Goal: find the share of Fe replaced by Mn at which Fe (bcc) has a lattice parameter a of 2.771 Å (±0.002 Å). All runs used PBEsol in the unnamed plane-wave code. Runs are only available at 0, 25, 50 and 100 %.

First run at 0 %, result 2.787 Å.

The value from the first run, at the edge of the available settings, is too high. That leaves one direction only, and 25 % gives 2.779 Å.

A linear estimate from the last two runs points to about 50 %, so I ran the nearest setting, 50 %: 2.772 Å.

Close enough to 2.771 Å, so that ends the search after three runs.

All runs, in the order they were made:

| share replaced (%) | a (Å) |
|---|---|
| 0 | 2.787 |
| 25 | 2.779 |
| 50 | 2.772 |